This protocol describes a search through 9 crystals of three elements for a minimum direct gap of 1.658 eV, within 0.100 eV. The candidates are calculated one by one with GPAW at the GLLB-SC level. The crystal structures had been relaxed with PBE before these calculations. We already know the mean atomic mass of all candidates, as listed here.

| candidate | structure | mean atomic mass (u) |
|---|---|---|
| SiC2N4 | Cc | 15 |
| TiSi3O8 | Immm | 22 |
| Al2GaAs3 | P3m1 | 58 |
| ZrHfS4 | P-4m2 | 66 |
| ZnCd3Se4 | P3m1 | 90 |
| MgCd2O3 | P-3m1 | 50 |
| CaPbS2 | P4/mmm | 78 |
| MgSiO3 | C2/c | 20 |
| Ga2AsP | R3m | 61 |

Among crystals of three elements, a higher mean atomic mass mostly goes with a smaller minimum direct gap, as earlier results show. We use this to choose which candidate to calculate.

For SiC2N4, the first candidate, the minimum direct gap is 3.294 eV.

We are above the target and go to a higher mean atomic mass: the calculation for TiSi3O8, with a mean atomic mass of 22 u, yields 3.969 eV.

Contrary to the rule of thumb, TiSi3O8 took us further from the target. The mean atomic mass evidently does not decide everything, and the search goes on. Since we are above the target, we move to a higher mean atomic mass. MgCd2O3, at 50 u, gives 1.954 eV.

The last two results, on a straight line, point to a mean atomic mass of roughly 54 u. Among those left, Al2GaAs3 is closest (58 u). Result: 1.679 eV.

Hence this crystal is the one we set out to find, and the search ends.